The aim was to find which of 13 crystals that contain aluminium had a band gap of 1.94 eV, within 0.20 eV. The band gap was calculated for one candidate at a time with HSE06 in VASP. The structures used here had first been relaxed with PBEsol.

Known values of mean atomic mass for the candidates are listed below.

| candidate | structure | mean atomic mass (u) |
|---|---|---|
| Al2In3P5 | I-4m2 | 55 |
| Al2BAs3 | I-4m2 | 48 |
| CaLaTiAlO6 | F-43m | 35 |
| Al5As2P3 | R3m | 38 |
| KAlO2 | Fd-3m | 25 |
| AlB2As3 | P3m1 | 46 |
| AlIn3Sb3As | R3m | 101 |
| AlTlAsP | Pmm2 | 84 |
| NaAlO2 | Fd-3m | 20 |
| Al6GaBAs8 | P3m1 | 53 |
| Li2AlGaTeSe3 | P1 | 59 |
| Al3InSb4 | P-43m | 85 |
| Al3GaSb3P | Cm | 68 |

For crystals that contain aluminium, earlier results indicated that the band gap is mostly smaller where the mean atomic mass is higher. This was used to pick candidates.

The search began with Al3GaSb3P, whose band gap came out as 1.15 eV. Since the value was too low, Al2In3P5 was calculated next, as its mean atomic mass of 55 u was lower. The result was 2.07 eV. The search ended here, since this crystal was the one being looked for.